The question is at which biaxial strain in the (001) plane the strain normal to the plane of ZnO (zinc blende) reaches 2.95 %, within 0.30 %. We answer it with PBEsol calculations in VASP. For this question, the choice is limited to -2, -1, +1 and +2 %, since those are the only settings at which runs are possible.

Starting at +1 %, we obtain −1.57 %. The current value is too low, and a crystal that is stretched in a plane usually gets thinner across it. This points to −2 % as the next setting. The run gives 3.03 %. That result is close enough to the target, and the search ends. Exactly 2.95 % corresponds, by interpolation between the runs, to about −1.95 %.